The goal is a crystal with a net spin moment per atom of 1.0 μB, within 0.1 μB, from a pool of 12 crystals that contain boron. Calculations with PBEsol, run in Quantum ESPRESSO 7.5, check the candidates one by one.

Each candidate's mean nearest-neighbour distance has been calculated before. The values are as follows.

| candidate | mean nearest-neighbour distance (Å) |
|---|---|
| FeCo2NiB2 (Fmm2) | 2.1033 |
| MnFe4B2P (I4/mcm) | 2.0769 |
| Co4B3 (C2/c) | 1.9467 |
| Ba2CuB6O12 (R-3) | 1.5199 |
| FeCuBC (Amm2) | 1.8326 |
| Fe3NiB2 (Fmm2) | 2.1190 |
| VMnB2O6 (R-3) | 1.5111 |
| Mn2AlB2 (Cmmm) | 1.9915 |
| MnCoB2 (P2_1/m) | 1.9517 |
| VMnAl2B2 (Amm2) | 2.0426 |
| FeCoNi2B2 (Fmm2) | 2.1057 |
| FeNiB (Ima2) | 2.1116 |

The search is guided by earlier results for crystals that contain boron, in which a larger mean nearest-neighbour distance usually came with a larger net spin moment per atom.

First up is VMnAl2B2, which gives 0.1 μB.

The result is too low. Aiming higher, we pick a candidate with a larger mean nearest-neighbour distance, namely FeNiB with 2.1116 Å, and obtain 0.7 μB.

That is too low, so the next candidate should have a larger mean nearest-neighbour distance: Fe3NiB2, at 2.1190 Å. It gives 1.0 μB.

This crystal meets the target, and the search stops here.